Among crystals that contain hafnium: finding a crystal with a given Debye temperature

Among 8 crystals that contain hafnium, we looked for one with a Debye temperature of 594.96 K, within 6.00 K. The Debye temperature was calculated with SevenNet-l3i5 in SevenNet 0.13.0, candidate by candidate.

The table shows the volume per atom of the candidates, as found in earlier calculations.

```
candidate           volume per atom (Å³)
Zr3Hf2O10 (C2/m)                   11.19
ZrHf3O8 (P2_1)                     11.83
Hf2TiMoSi4 (Pm)                    15.82
ZrHfN (Cmmm)                       15.97
ZrHfPb2O6 (P4/mmm)                 14.63
HfTiN2O (Cc)                       11.66
HfZnIn2O6 (R-3)                    12.98
Hf2SiGeO8 (C2/m)                   10.76
```

Among crystals that contain hafnium, a larger volume per atom had mostly gone with a lower Debye temperature in earlier results. We used this to choose.

A first calculation on HfZnIn2O6 gave a Debye temperature of 380.51 K. The value fell short, so we moved to a smaller volume per atom. Hf2SiGeO8, at 10.76 Å³, gave 594.53 K. This crystal met the target of 594.96 K. The search ended.